Calculations with PBE in the unnamed code are used to find the thickness of a hydrogen-capped film with (11-20) faces that brings the band gap of Si3Ge (P3m1) to 1.14 eV within 0.10 eV. Calculations are available only at the following settings: 3.9, 7.8, 11.7 and 15.6 Å.

The first run, at 3.9 Å, gives 2.85 eV. The opening run was placed at the end of the range and returned a value above the target. This leaves candidate settings on one side only. The run at 11.7 Å follows and yields 1.15 eV. The result agrees with the target of 1.14 eV within the tolerance, so no further runs are needed.